## The minimum direct gap across films that contain germanium and how to locate a target value

Among 12 films that contain germanium, we look for a minimum direct gap of 0.52 eV, within 0.06 eV. The minimum direct gap of each candidate is calculated in turn, with PBE in the unnamed code.

Before starting, it helps to look at what is already known. The mean nearest-neighbour distance of each candidate has been calculated before and is given below.

| candidate | crystal structure | film | mean nearest-neighbour distance (Å) |
|---|---|---|---|
| ZrGeO4(010) | Cmmm | 16.9 Å | 1.9551 |
| GeSnSb2Te5(010) | Cm | 6.2 Å | 2.8088 |
| Ge2SnTe2S(010) | Cm | 6.3 Å | 2.6300 |
| Ge2Sn2C(010) | Cm | 3.9 Å | 2.2487 |
| SiGe2Pb(010) | Cm | 4.2 Å | 2.4875 |
| NaGe2N3(110) | Cmc2_1 | 10.1 Å | 1.9133 |
| Ge2Sn3C(11-20) | P3m1 | 4.1 Å | 2.3840 |
| Mg2TiGeO6(0001) | – | 9 Å, Ge at the surface | 1.8430 |
| Zn3GeO4(11-20) | R3m | 5.1 Å | 1.8993 |
| SiGeN2O(010) | Cm | 9.0 Å | 1.6995 |
| SnGeSiC(11-20) | R3m | 3.8 Å | 2.0161 |
| Ge2SnPb3C2(11-20) | P3m1 | 4.1 Å | 2.3658 |

Among films that contain germanium, a larger mean nearest-neighbour distance has mostly gone with a smaller minimum direct gap in earlier results. This tells us where to look first. The search starts at Ge2Sn2C(010), and the minimum direct gap we obtain is 0.61 eV. Too high. We therefore choose Ge2SnPb3C2(11-20), with a larger mean nearest-neighbour distance of 2.3658 Å, and obtain 0.55 eV. This crystal meets the target of 0.52 eV within the tolerance, so it is the one we were looking for. The search took two runs.